**A search for density of states near the Fermi level among films with (11-20) faces**

The aim is to find, among 16 films with (11-20) faces, one with a density of states near the Fermi level of 0.26 states/eV per atom, give or take 0.05 states/eV per atom. Candidates are calculated one by one with PBEsol in Quantum ESPRESSO.

Earlier calculations already give the mean nearest-neighbour distance of each candidate:

| candidate | crystal structure | film | mean nearest-neighbour distance (Å) |
|---|---|---|---|
| Y2C(11-20) | R-3m | 5.3 Å | 2.2990 |
| ZrB2(11-20) | P6/mmm | 7.9 Å | 2.0021 |
| VN(11-20) | WC type | 6.8 Å | 1.9662 |
| ZrHfN2(11-20) | P-6m2 | 6.3 Å | 2.1260 |
| TiB2(11-20) | P6/mmm | 9.1 Å | 1.9252 |
| ZrHfCN(11-20) | R3m | 8.1 Å | 2.1843 |
| CoNi(11-20) | WC type | 7.3 Å | 2.3697 |
| VSiC2(11-20) | P3m1 | 7.8 Å | 1.8540 |
| KTiSe2(11-20) | R3m | 5.6 Å | 2.6600 |
| Ca2N(11-20) | R-3m | 3.6 Å | 2.1774 |
| AlB2(11-20) | P6/mmm | 6.0 Å | 1.9027 |
| MoP(11-20) | WC type | 6.4 Å | 2.3899 |
| TaNbCN(11-20) | R3m | 9.4 Å | 2.0999 |
| FePd(11-20) | R-3m | 4.0 Å | 2.5014 |
| ZrTi2WC4(11-20) | R-3m | 6.2 Å | 2.0458 |
| Ni2Pd(11-20) | CdI2 type | 6.5 Å | 2.4056 |

In earlier results for films with (11-20) faces, a higher density of states near the Fermi level mostly came with a larger mean nearest-neighbour distance, so the mean nearest-neighbour distance serves as a guide.

First up is TaNbCN(11-20), which gives 0.45 states/eV per atom.

That is too high, so a crystal with a smaller mean nearest-neighbour distance is next: ZrB2(11-20), whose mean nearest-neighbour distance is 2.0021 Å. It gives 0.44 states/eV per atom.

The result is above the target. Moving to a smaller mean nearest-neighbour distance, we try AlB2(11-20) (1.9027 Å), which gives 0.23 states/eV per atom.

This is the crystal we were looking for, found after three runs.